Which share of Se replaced by Te gives ZnHgSeS (P3m1) the wanted lattice parameter c

At which share of Se replaced by Te does ZnHgSeS (P3m1) reach a lattice parameter c of 6.932 Å, to within 0.010 Å? This is settled by MACE-MPA-0 calculations run in MACE. Runs can be done at 0, 25, 50, 75 and 100 % only.

Starting point 75 % yields 6.980 Å. Above target so far. To find out which way to go, the next run is at 100 % and gives 7.030 Å.

The target should fall at about 51 %, going by a straight line through the last two runs. 50 % is the nearest available choice and gives 6.930 Å. That is within tolerance, so the search stops here.